We want to find the biaxial strain in the (001) plane at which SnPb2SeS2 (I4/mmm) has a mean nearest-neighbour distance of 2.944 Å, with a tolerance of 0.001 Å. To do this, we run SCAN calculations in VASP 6.6.1 at several settings. Only a fixed set of settings is available for the runs, namely -0.75, 0, +0.75 and +1.5 %.

Our first calculation is at 0 %. The result is 2.951 Å. The result so far is too high. Since stretching a crystal usually moves its atoms apart, the next setting should lie on the side that corrects this, so we ran −0.75 %, which gave 2.944 Å. The value is within the tolerance, which completes the search after two runs.